Aim: find the biaxial strain in the (001) plane at which Nb5Ge3 (I4/mcm) has a density of 8.139 g/cm³ (tolerance 0.020 g/cm³). Method: PBE, run in Quantum ESPRESSO. We are restricted to -2, -1, 0, +1 and +2 %. Any other setting cannot be run.

At 0 % the result is 8.351 g/cm³. The result is too high, and stretching a crystal usually lowers its density. Moved to +2 % accordingly, which gives 8.153 g/cm³. Inside the tolerance, so search finished. Total: two runs.